Question: which biaxial strain in the (100) plane brings the density of HfSnO4 (Pmma) to 5.143 g/cm³, within 0.020 g/cm³? Method: r2SCAN+D3(BJ)-ATM in the unnamed code. The choice of setting is limited to -4.5, -3, -1.5 and 0 %.

The first calculation is done at 0 %. It gives 4.937 g/cm³.

The last result was too low. The choice of the next setting follows from the fact that stretching a crystal usually lowers its density. That setting is -1.5 %. It yields 5.035 g/cm³.

A linear estimate from the last two runs puts the target near -3.2 %. The run is made at -3 %, the closest available setting. The result is 5.137 g/cm³.

That is within the allowed distance from 5.143 g/cm³. The search is complete.

The table below lists every run in chronological order.

| strain (%) | density (g/cm³) |
|---|---|
| 0 | 4.937 |
| -1.5 | 5.035 |
| -3 | 5.137 |